Strain along [010] under uniaxial stress required for a target density in Na2IrO3 (C2/m)

The question here is at which strain along [010] under uniaxial stress the density of Na2IrO3 (C2/m) reaches 6.774 g/cm³, within 0.005 g/cm³. Calculations with SevenNet-0 in SevenNet are used to answer it. Calculations can be run only at the following settings: -2.4, -1.2, 0, +1.2 and +2.4 %.

A first run at 0 % gives 6.717 g/cm³.

The value so far is too low. Since stretching a crystal usually lowers its density, the next run moves to -2.4 %, which gives 6.771 g/cm³. This meets the tolerance, and no further runs are needed.